Finding the biaxial strain in the (0001) plane that gives Sc2GaInO6 (R3) a chosen band gap

The task: find the biaxial strain in the (0001) plane at which Sc2GaInO6 (R3) has a band gap of 4.003 eV, within 0.010 eV. We calculate with PBE in SIESTA. PBEsol supplies the relaxed structures on which these calculations rest. The answer has to come from a fixed set of settings, because runs are possible only at -2.25, -1.5, -0.75 and 0 %.

We begin at -1.5 %, which gives 3.934 eV. The result is below the target. To find the direction, we run at -2.25 % as well, and obtain 4.005 eV. That value lies close enough to the target, 4.003 eV, and we stop after two runs.